The aim was a lattice parameter c of 6.451 Å for HfTiSe4 (P-4m2), within 0.007 Å, by adjusting the pressure. All runs were PBEsol calculations in GPAW. Bear in mind that the only settings available for runs are 0, 2, 4 and 6 GPa.

I started at 0 GPa, which gave 6.509 Å. So far the value had come out too high. As pressure usually shortens the lattice parameters, the sensible next step was 2 GPa, and that run gave 6.454 Å. That falls within the tolerance, so no further runs were needed.